The biaxial strain in its plane that brings ZrSeS (single layer) to a chosen film height

The film height of ZrSeS (single layer) should come to 2.95 Å, within 0.01 Å. The question is which biaxial strain in its plane achieves this, and rSCAN calculations in VASP 6.6.1 settle it. Runs were possible at a fixed set of values, namely 0, +1, +2 and +3 %.

The first run, at 0 %, gives 2.99 Å. The first run sat at one end of the range of settings, and its result came out too high. That leaves settings on one side only. The next run, at +1 %, gives 2.95 Å. This result is close enough to the target of 2.95 Å. The search is over after two runs.